Calculations with Stillinger-Weber in LAMMPS 22 Jul 2025 were made to find at which biaxial strain in the (001) plane the mean nearest-neighbour distance of Cd2SeS (P-4m2) would come to 2.544 Å, with a tolerance of 0.003 Å. Only the settings -3, -1.5, 0, +1.5 and +3 % were open to calculation.

The value obtained in the first run, at -3 %, was 2.527 Å. The value obtained so far was too low. Since stretching a crystal usually moves its atoms apart, the next run used 0 %, which gave 2.559 Å. By a linear estimate through the last two points, the target lay at about -1.4 %. At -1.5 %, the nearest setting that could be used, the result was 2.543 Å. The result was therefore close enough to the target of 2.544 Å, and no further runs were made.

The runs described above are listed in the table below in the order in which they were carried out.

<table>
<tr><th>strain (%)</th><th>mean nearest-neighbour distance (Å)</th></tr>
<tr><td>-3</td><td>2.527</td></tr>
<tr><td>0</td><td>2.559</td></tr>
<tr><td>-1.5</td><td>2.543</td></tr>
</table>